Crystals of space group P6_3/mmc: selection by mean nearest-neighbour distance

Goal: a mean nearest-neighbour distance of 2.02 Å, within 0.03 Å, among 11 crystals of space group P6_3/mmc. Method PET-OMAD-S, program UPET 0.3.1, one crystal per run.

Mean atomic mass is available for every candidate:

| candidate | mean atomic mass (u) |
|---|---|
| Hf2Al3C4 | 54.00 |
| BaTiO3 | 46.64 |
| Ti2Al3C4 | 24.97 |
| Mg2PtPb | 112.72 |
| Zr2Al3C4 | 34.60 |
| ZrPbSe3 | 107.07 |
| TaAs | 127.94 |
| Ni3Sb | 74.46 |
| CoAgO2 | 49.70 |
| InCuO2 | 52.59 |
| SiO2 | 20.03 |

The choice of candidates relies on earlier results for crystals of space group P6_3/mmc, in which a higher mean atomic mass has mostly come with a larger mean nearest-neighbour distance. Zr2Al3C4 first. Result 2.10 Å. Too high, so the search moves to a lower mean atomic mass. Ti2Al3C4, with 24.97 u, gives 2.04 Å. Accepted as the crystal looked for. Total: two runs.